Biaxial strain in the (001) plane as a means of adjusting the density of states near the Fermi level of Ti3MoSi3Ge (Pm)

We sought the biaxial strain in the (001) plane at which the density of states near the Fermi level of Ti3MoSi3Ge (Pm) reaches 0.65 states/eV per atom, within 0.01 states/eV per atom, using PBE calculations in Quantum ESPRESSO. No setting other than -1.5, 0, +1.5 and +3 % is accessible to the calculations.

The initial run at +3 % resulted in 0.70 states/eV per atom. Starting at the limit of the range, the first run gave too high a value. The remaining settings all lie on one side of it. Of these, +1.5 % comes next. Its run gives 0.66 states/eV per atom. This meets the tolerance. In total, the search required two runs.